The goal is to find the biaxial strain in the (010) plane that brings the minimum direct gap of HC (Pbca) to 4.73 eV, with a tolerance of 0.01 eV. Each run is an r2SCAN+D3(BJ) calculation in the unnamed code. Keep in mind that runs exist for 0, +0.75, +1.5 and +2.25 % only.

Starting at 0 %, we obtain 4.77 eV. With +0.75 %, the next run gives 4.73 eV. This is the only direction left, because the first run used the last setting at one end of the range and its value was too high. This is within the tolerance, so the search ends here.